For B6AsP5 (Cm), the band gap depends on the shear strain between [001] and [010]. The aim is to find the setting that gives 3.799 eV within a tolerance of 0.010 eV, and M08-HX calculations in VASP 6.6.1 are used for this. The geometries were taken from an earlier relaxation carried out with r2SCAN. It is assumed that runs are possible at 0, +1.12, +2.25 and +3.38 % and at no other settings.

A first run is made at 0 %, and a value of 3.973 eV is obtained. A result that is too high was obtained at the extreme setting used first. Hence only the settings on the remaining side need be considered. With +1.12 %, the value 3.895 eV is found. Drawing a straight line through the two most recent results places the target at about +2.5 %. The calculation is carried out at +2.25 %, the setting closest to this, giving 3.792 eV. This value is accepted, as it lies within the tolerance of the target.

The runs are collected in the following table, in the order in which they were made.

| strain (%) | band gap (eV) |
|---|---|
| 0 | 3.973 |
| 1.12 | 3.895 |
| 2.25 | 3.792 |